Our aim was to tune the strain along [001] under uniaxial stress until the density of Ti2PdPtSi2 (Pmn2_1) came within 0.008 g/cm³ of 8.390 g/cm³. All runs were done in VASP 6.6.1 with PBE. The runs were limited to -2.4, -1.2, 0, +1.2 and +2.4 %, so no other settings were available to us.

At -1.2 %, the result is 8.433 g/cm³. Our current value is too high. From physics we expect that stretching a crystal usually lowers its density. Following that, we chose +1.2 %, and it gave 8.353 g/cm³.

From a straight line through the last two runs we expect the target at about +0.1 %. The nearest setting is 0 %, giving 8.393 g/cm³. That lies within the tolerance of the target, so no more runs are needed.

All of the runs described so far are summarised in the table below, in the order in which they were made.

```
strain (%)  density (g/cm³)
-1.2                  8.433
1.2                   8.353
0                     8.393
```